The target was a formation energy of −0.52 eV/atom, within 0.05 eV/atom, and the candidates were 9 crystals of three elements. I calculated them one at a time with r2SCAN in the unnamed plane-wave code.

I started from the mean nearest-neighbour distance values that earlier calculations had produced for the candidates:

```
candidate	structure	mean nearest-neighbour distance (Å)
VAlO3	cubic perovskite	1.9459
TaVSi	P4/nmm	2.4932
TiMoN2	C2/m	2.1360
TiNbGe	P3m1	2.7329
AgGaS2	P3m1	2.4441
ZrTiCu	I4mm	2.7225
Mo2SbAs	P-6m2	2.6006
Nb3VN4	Imm2	2.1638
Ta3MoC4	Pmmm	2.2061
```

I relied on a trend seen in earlier results for crystals of three elements: a larger mean nearest-neighbour distance mostly came with a higher formation energy.

The search began with TiNbGe, for which I got −0.07 eV/atom. Too high, so I moved to a smaller mean nearest-neighbour distance and tried Mo2SbAs, whose mean nearest-neighbour distance is 2.6006 Å. The result was 0.00 eV/atom. The step to Mo2SbAs led away from the target, against expectation, so the mean nearest-neighbour distance did not tell the whole story. The search continued. Since the value was too high, I went for AgGaS2, with a smaller mean nearest-neighbour distance of 2.4441 Å. It came out at −0.51 eV/atom. Since that was close enough to −0.52 eV/atom, this crystal was the one sought.